Search over share of Al replaced by Ga for a target band gap of LaAlO3 (cubic perovskite)

The aim is to find the share of Al replaced by Ga at which LaAlO3 (cubic perovskite) has a band gap of 3.408 eV to within 0.007 eV. Each run is a PBE calculation in SIESTA. Only 0, 33.3, 66.7 and 100 % can be used as settings for the runs.

The first run, at 100 %, gives 3.332 eV. Too low a value from the first run, made at the outermost setting, leaves one side to search. Running 66.7 % next yields 3.368 eV. A straight line through the last two runs reaches the target at about 30 %. The nearest available setting is 33.3 %, which gives 3.412 eV. That matches the target of 3.408 eV within the tolerance, and the search stops here.